## Target lattice parameter a among crystals of space group P4_2/mnm that contain oxygen

Candidates are taken from 10 crystals of space group P4_2/mnm that contain oxygen and calculated one by one with the unnamed code at the PBEsol level, until one has a lattice parameter a within 0.0200 Å of 4.9339 Å.

Known values of mean atomic mass for all candidates:

\begin{tabular}{lr}
\hline
candidate & mean atomic mass (u) \\
\hline
CdO & 64.2 \\
Fe2TeO6 & 37.3 \\
VO2 & 27.6 \\
TaO2 & 71.0 \\
MoO2 & 42.6 \\
MgSb2O6 & 40.4 \\
NbO2 & 41.6 \\
SnO2 & 50.2 \\
Fe2SeO6 & 31.9 \\
MgBi2O6 & 59.8 \\
\hline
\end{tabular}

In earlier results for crystals of space group P4_2/mnm that contain oxygen, mean atomic mass and lattice parameter a mostly rise together: a higher mean atomic mass means a larger lattice parameter a. This informs which candidate is tried. The search starts with Fe2TeO6, which gives 4.4290 Å. Below target. A candidate with a higher mean atomic mass is taken: SnO2, mean atomic mass = 50.2 u, giving 4.7691 Å. Linear estimate from the last two results: mean atomic mass ≈ 56.5 u. Nearest remaining candidate: MgBi2O6 (59.8 u), result 4.8511 Å. Fitting a straight line to the last two points gives a mean atomic mass of about 69.5 u. TaO2, at 71.0 u, is the nearest match left. It yields 4.9515 Å. This crystal is the one that was looked for.